Tuning the volume per atom of FeNi (P4/mmm) through the strain along [100] under uniaxial stress

To find where the volume per atom of FeNi (P4/mmm) equals 11.15 Å³ within 0.01 Å³, we vary the strain along [100] under uniaxial stress and calculate each setting with PET-OMat-S in UPET. We compute this quantity only at -0.75, 0, +0.75 and +1.5 %.

The search begins at 0 %, which yields 11.19 Å³. So far the value is too high. The known trend that stretching a crystal usually gives it more volume points toward -0.75 %, and the run there produces 11.15 Å³. This result lies within the tolerance, and the search ends.